Target: a lattice parameter a of 19.765 Å ± 0.010 Å for Bi4AsTe4Br (C2/m). Parameter varied: share of Te replaced by Se. Method: PBE+D3(BJ), GPAW. The protocol allows calculations at 0, 25, 50, 75 and 100 % and at no intermediate or further settings.

An initial run at 25 % returns 19.727 Å.
Too low. To learn which direction raises it, the next run is at 0 %, which gives 19.800 Å.
At this point the search stops without success. The results for the adjacent settings 0 % and 25 % lie on either side of the target of 19.765 Å, but neither is within the tolerance. Setting 0 % is the closer, with 19.800 Å. Drawing a straight line between the two results gives about 12 % for the target.